The aim is to find the thickness of a film with (010) faces at which the minimum direct gap of ZnCd3Te4 (Cm) reaches 1.90 eV, within 0.04 eV. Calculations with PBEsol in GPAW are used to answer this. Only the settings 4.5, 6.8, 9 and 11.3 Å were available for the runs.

We start at 11.3 Å, where the calculation yields 1.57 eV. The opening run sat at one end of the available settings, and the value it produced was too low. The remaining candidates all lie on one side, so 9 Å comes next. Its result is 1.75 eV. The result moved toward the target without reaching it, and we continue to 4.5 Å, which yields 2.38 eV. The target falls between the values obtained at 4.5 Å and 9 Å. A run at 6.8 Å, which lies between them, gives 1.92 eV. Since this falls within the tolerance, the search is finished.